The aim here is to find the share of Ge replaced by Si that gives Ge3N4 (Fd-3m) a lattice parameter a of 8.34 Å, within 0.03 Å. All runs use SevenNet-0, in SevenNet. The available runs are limited to 0, 16.7, 50, 83.3 and 100 %.

The first run, at 50 %, gives 8.06 Å.

The result is too low, but one run cannot show which way to move. A second run at 83.3 % gives 7.88 Å.

The direction was wrong. The next run is therefore at 16.7 %. It gives 8.23 Å.

The value moved toward the target but did not reach it. So the next run is at 0 %, further along. It gives 8.32 Å.

This lies close enough to the target of 8.34 Å. The search stops after four runs.

The table below lists all runs in the order in which they were made.

```
share replaced (%)	a (Å)
50	8.06
83.3	7.88
16.7	8.23
0	8.32
```